Calculations with PBEsol in VASP are used to find, among 10 crystals of space group Pm, a crystal whose effective hole mass equals 0.564 mₑ to within 0.060 mₑ. Only one candidate is calculated at a time. The following table lists the band gap of the candidates as determined in earlier calculations.

| candidate | band gap (eV) |
|---|---|
| ScAl4Ga2InP8 | 1.0 |
| Zn2Pb2Te3S | 0.3 |
| Sc2Al3Ga3N8 | 2.8 |
| TaNbP2O10 | 2.2 |
| MgZnGa2In2O8 | 1.5 |
| Mg3ZnSeS3 | 2.5 |
| Cu3AgSb4S8 | 0.7 |
| ZnCd2HgTe4 | 0.3 |
| Hf2TiPb3O9 | 2.5 |
| Mg3ZnCdTe5 | 1.4 |

Earlier results for crystals of space group Pm show that those with a larger band gap mostly have a larger effective hole mass. This was used to guide the choice of candidates.

The search is started with Sc2Al3Ga3N8, which gives 0.671 mₑ.

Since the value is too high, the search moves to a smaller band gap. For Mg3ZnSeS3, with 2.5 eV, 0.506 mₑ is obtained.

This crystal is thus the one sought, and no further candidates were calculated. In total, two runs were made.